The question is which strain along [010] under uniaxial stress brings the effective hole mass of TiSi2O6 (C2) to 2.807 mₑ, within 0.009 mₑ. Each run uses LAK in VASP. Available settings for runs: -2, -1, 0, +1 and +2 %, and none in between.

At 0 %, the result is 2.780 mₑ. Too low so far. With a single run the direction is unknown, so −2 % is tried next: 2.742 mₑ. A linear estimate from the last two runs puts the target near +1.4 %. The closest setting, +1 %, yields 2.812 mₑ. The result lies within tolerance, and the search is complete after three runs.